The task is to find the number of layers at which BeCl2 (CdI2 type) has a minimum direct gap of 6.554 eV, within 0.008 eV, using PBE+D3(BJ) calculations in GPAW with local orbitals. The search is confined to 1, 2, 3 and 4 layers, as these are the only settings at which runs can be made.

Starting at 2 layers, the calculation gives 6.597 eV.

That is too high, and one run does not show which way to go, so a second run is made at 3 layers. It gives 6.554 eV. This lands close enough to the target of 6.554 eV, and the search stops there.